## Pressure as a handle on the maximum atomic spin moment of ZnCoPb2S4 (P4/mmm)

Task: find the pressure at which the maximum atomic spin moment of ZnCoPb2S4 (P4/mmm) reaches 1.202 μB, within 0.008 μB. Each trial is a BLYP calculation in VASP 6.6.1. Before these calculations, the structures had been relaxed with another method, PBEsol. You may choose from 0, 1, 2 and 3 GPa, and no other settings are possible.

A first calculation at 0 GPa yields 1.361 μB. Since the starting setting was an extreme one and its result came out too high, the search can only move in one direction. Trying 1 GPa gives 1.291 μB. Taking a straight line through the last two points, the target falls at about 2.3 GPa. Running at the nearest setting, 2 GPa, gives 1.239 μB. A straight line through the last two runs reaches the target at about 2.7 GPa. The nearest available setting is 3 GPa, which gives 1.198 μB. With this, the result is within the tolerance and we stop after four runs.